The aim is to find, among 12 crystals of two elements, one with a minimum direct gap of 0.8 eV, to within 0.1 eV. Candidates are calculated one after another with HSE06, using the unnamed plane-wave code. Earlier calculations give the following values of volume per atom for the candidates.

| candidate | volume per atom (Å³) |
|---|---|
| BeSe (NiAs type) | 14.598 |
| HfO2 (Pnma) | 9.895 |
| Be2C (antifluorite) | 6.654 |
| PbSe (rock salt) | 29.380 |
| Al2Se3 (I4_1md) | 27.994 |
| In2S3 (R-3c) | 22.129 |
| WO3 (ReO3 type) | 13.529 |
| GeO2 (rutile) | 9.271 |
| GeO2 (P4_12_12) | 15.617 |
| Mg2Si (antifluorite) | 21.212 |
| In2S3 (C2/m) | 23.862 |
| GeS2 (I-42d) | 24.674 |

Earlier results for crystals of two elements show that those with a larger volume per atom mostly have a smaller minimum direct gap. This guides the choice of the next candidate.

1. For GeS2, the first candidate, the result is 3.9 eV.
2. Above the target. Next is PbSe, with a volume per atom of 29.380 Å³, which is larger. The calculation gives 0.8 eV.

The result is within the tolerance. This is the crystal we were searching for.